This section describes a search for the thickness of a film with (11-20) faces at which the calculated mean nearest-neighbour distance of TaN (WC type) equals 2.1011 Å within 0.0030 Å. All runs used PBEsol as implemented in VASP 6.6.1. Runs are available at 5.9, 7.3, 8.8 and 10.2 Å and at no other settings.

The initial setting of 10.2 Å results in 2.1560 Å. Since the first run was made at an extreme setting and the value obtained was too high, the remaining settings all lie on one side. Of these, 7.3 Å is the next, and it gives 2.1341 Å.

This moves towards the target but does not reach it. Continuing in the same direction to 5.9 Å yields 2.1024 Å. With the target of 2.1011 Å now matched within the tolerance, the search ends after three runs.